This section determines the biaxial strain in its plane required for CaSnO2 (single layer) to reach a minimum direct gap of 2.017 eV within 0.005 eV. All runs were performed in GPAW at the PBE level. No settings other than -1.6, -0.8, 0, +0.8 and +1.6 % are accessible in the calculations.

The search was started at 0 %, where a value of 1.956 eV was obtained.
The value falls short of the target, and with a single point the direction of change is unknown. A second calculation at +1.6 % gave 1.908 eV.
A straight line through the last two runs reaches the target at about -2.03 %. The nearest available setting, -1.6 %, gave 2.015 eV.
With this result inside the tolerance, the search was concluded after three runs.